Using SevenNet 0.13.0 with SevenNet-0, 13 crystals of space group P-6 are screened one at a time for a longitudinal speed of sound of 5.98 km/s, within 0.08 km/s.

Below are the candidates with their volume per atom, obtained in earlier calculations.

| candidate | volume per atom (Å³) |
|---|---|
| MgCdPt4 | 16.471 |
| Ba2MgS3 | 38.891 |
| TiTa2Nb2MoN6 | 11.457 |
| HfTaVN3 | 11.350 |
| Hf3Ge3N8 | 14.898 |
| Hf2Co12P7 | 11.586 |
| Ge3Sn3N8 | 14.906 |
| LuSc7Te | 24.976 |
| Ta2Co12P7 | 11.398 |
| Hf3Co3SiGe2 | 14.995 |
| Ti3Co3Si2Ge | 13.220 |
| TiTaVN3 | 10.765 |
| Ti3Co3SiGe2 | 13.553 |

Among crystals of space group P-6, a larger volume per atom has mostly gone with a lower longitudinal speed of sound in earlier results, and the search uses this as a guide. Run 1: Ti3Co3Si2Ge, with 6.13 km/s. Next, Hf3Ge3N8, picked for its larger volume per atom of 14.898 Å³ because the last value was too high. It returns 5.21 km/s. That is too low, so a crystal with a smaller volume per atom is next: Ti3Co3SiGe2, with a volume per atom of 13.553 Å³. It gives 5.92 km/s. The crystal meets the requirement, so no further candidates are checked. Total: three runs.